Let's find which pressure brings the density of YTiO3 (P3m1) to 5.535 g/cm³, within 0.050 g/cm³. The calculations use PET-OMat-S in UPET 0.3.1. We can only run the calculation at a fixed set of settings, namely 0, 5, 10 and 20 GPa.

The first run, at 0 GPa, gives 5.076 g/cm³. The value so far is too low. We know that pressure raises the density, so the next setting should lie on the side that corrects this. That points to 10 GPa, which gives 5.435 g/cm³. Right direction, not far enough. So we continue to 20 GPa and get 5.706 g/cm³. The search ends without a match. Settings 10 GPa and 20 GPa are neighbours, and the target of 5.535 g/cm³ lies between their results, but neither result is within the tolerance. The closer of the two is 10 GPa, at 5.435 g/cm³. Drawing a straight line between the two results, the target would be reached at about 13.7 GPa.

Putting it all together, this table shows each run in the sequence we did them.

```
pressure (GPa),density (g/cm³)
0,5.076
10,5.435
20,5.706
```